The question was at which pressure the band gap of Rb2S (antifluorite) reaches 2.17 eV, within 0.01 eV. I answered it with PBEsol calculations in Elk 10.4.9. For the setting itself, the options are limited to 0, 1, 2 and 3 GPa.

At 0 GPa, the first result was 1.99 eV. Because the starting run was at the edge of the settings and fell short, the candidates narrowed to one side. Running 1 GPa gave 2.09 eV.

A linear estimate from the last two runs gives about 1.8 GPa. Running at 2 GPa, the nearest setting available, gave 2.18 eV. With that, the target of 2.17 eV is met within the tolerance, and the search is done.

Below is a table of all the runs described above, in the order I made them.

```
pressure (GPa)	band gap (eV)
0	1.99
1	2.09
2	2.18
```